Finding the biaxial strain in the (10-10) plane at which La2Se2S (P-6m2) reaches a target volume per atom

To find the biaxial strain in the (10-10) plane that brings the volume per atom of La2Se2S (P-6m2) to 33.42 Å³ (tolerance 0.07 Å³), we ran a series of PET-MAD-S 1.6+D3(BJ) calculations in UPET 0.3.1. Within this study, runs can be made at -2.4, -1.2, 0, +1.2 and +2.4 % and at no other setting.

Our initial setting of 0 % gives 34.26 Å³. At this stage the result was too high. It is known that stretching a crystal usually gives it more volume, so -1.2 % was chosen next, giving 33.90 Å³. A straight line through the last two runs reaches the target at about -2.8 %. The nearest available setting, -2.4 %, gives 33.44 Å³. No further settings were tried, as this value falls within the tolerance. The search thus required three runs.